**Finding the pressure that gives C (diamond) its desired Poisson's ratio**

At which pressure does the Poisson's ratio of C (diamond) reach 0.083, within 0.001? Calculations with PBE in Quantum ESPRESSO are used to answer this question. Calculations are available only at the following settings: 0, 3, 6, 9 and 12 GPa.

A first calculation at 12 GPa yields 0.086. Since the first run already used an extreme setting and its result came out too high, there was no choice about the direction of the next step. That step was 6 GPa, with a result of 0.079.

A straight line through the last two runs reaches the target at about 9.4 GPa. The nearest available setting is 9 GPa, which gives 0.083. That is close enough to the target of 0.083, so the search stops after three runs.